We determine the biaxial strain in the (11-20) plane at which the volume per atom of SiC (wurtzite) reaches 10.66 Å³ within 0.02 Å³, using PET-MAD-S 1.6 calculations in UPET 0.3.1. The accessible settings are limited to 0, +0.8, +1.6 and +2.4 %.

A first calculation at 0 % returns 10.37 Å³.

At this stage the result is too low. It is known that stretching a crystal usually gives it more volume. The search therefore moves to +1.6 %, which yields 10.65 Å³.

This lies within the tolerance of the target, so the search ends after two runs.